### Searching among crystals that contain scandium for a target band gap

Out of 10 crystals that contain scandium, I looked for one with a band gap of 0.35 eV, within 0.05 eV. Each candidate was calculated in turn using SCAN in VASP 6.6.1. Prior to the calculations reported here, each structure was relaxed with r2SCAN. The table below gives the mean atomic mass of every candidate, which was known beforehand.

| candidate | mean atomic mass (u) |
|---|---|
| YSc3InN5 (Imm2) | 40.86 |
| Sc3GaIn2As2N8 (Pm) | 43.51 |
| Y2Sc3Al3N8 (Cm) | 31.61 |
| YScAl4 (Pmma) | 40.30 |
| Y2Sc2AlN5 (C2/m) | 36.47 |
| ScCdCuO3 (P3m1) | 44.82 |
| Sc3Al3In2N8 (Cm) | 34.84 |
| MgScGe (P6_3/mmc) | 47.30 |
| Y3Sc4N7 (R3m) | 38.90 |
| YSc5N6 (C2/m) | 33.14 |

For crystals that contain scandium, earlier results suggest that a higher mean atomic mass usually goes with a smaller band gap. This trend helped to decide which candidate to try next.

First, Y2Sc3Al3N8 was calculated, and the result is 1.28 eV. Since the result is too high, I moved to Y3Sc4N7, whose mean atomic mass is higher at 38.90 u, and this gives 0.36 eV. This is close enough to 0.35 eV to meet the tolerance, so this crystal is the one that was wanted.